Screening crystals of space group R-3m for a given minimum direct gap

The aim is to find which of 10 crystals of space group R-3m has a minimum direct gap of 0.615 eV, to within 0.100 eV. The minimum direct gap is calculated for one candidate at a time with HSE06 in the unnamed code. Prior to these calculations, all structures had been relaxed using r2SCAN.

The table below lists the known mean atomic mass of each candidate.

```
candidate  mean atomic mass (u)
CuScO2                       35
CsCd4P3                      84
Sc4AlN5                      28
NaCoO2                       28
HgPb3Se4                    142
Zr3Ge3N8                     43
Zr4HfO10                     47
Ba2CuO2F                     65
Sn2SeS3                      69
AlAgO2                       42
```

The choice is guided by earlier results for crystals of space group R-3m, in which a higher mean atomic mass usually accompanies a smaller minimum direct gap. NaCoO2 is taken first, and its minimum direct gap is 4.305 eV. With the value above the target, a candidate with a higher mean atomic mass is needed, and CsCd4P3 (84 u) gives 0.640 eV. This meets the target of 0.615 eV to within tolerance, and the search among the crystals ends.